At which pressure does the lattice parameter c of AlFeBi2O6 (P4/mmm) reach 7.671 Å, within 0.009 Å? Calculations with PBE in VASP 6.6.1 are used to answer this. Calculations are available at 0, 3, 6 and 12 GPa and at no other settings.

At 0 GPa, the starting point, the result is 7.713 Å. It is known that pressure usually shortens the lattice parameters. Given a value that is too high, the search turns to 6 GPa, where the result is 7.624 Å. A straight line through the last two runs reaches the target at about 2.8 GPa. The nearest available setting is 3 GPa, which gives 7.668 Å. Here the result agrees with the target of 7.671 Å to within the tolerance, and the search closes after three runs.

Each of the runs discussed so far appears in the table that follows, arranged in order of execution.

```
pressure (GPa),c (Å)
0,7.713
6,7.624
3,7.668
```